## Pressure required for a target mean nearest-neighbour distance of ReMoN2O2 (Pc)

Calculations with PBE in SIESTA determine the pressure at which the mean nearest-neighbour distance of ReMoN2O2 (Pc) comes to 2.0125 Å, within 0.0006 Å. Settings other than 0, 2, 4 and 6 GPa are not available.

At 0 GPa, the first result is 2.0202 Å. With the value too high and given that pressure usually brings the atoms closer together, the next run uses 4 GPa. It gives 2.0141 Å. Not far enough yet. Continuing to 6 GPa gives 2.0112 Å. No setting meets the tolerance. The target 2.0125 Å lies between the results for 4 GPa and 6 GPa, but neither is close enough. The nearest is 6 GPa, with 2.0112 Å. Linear interpolation reaches the target at about 5.1 GPa.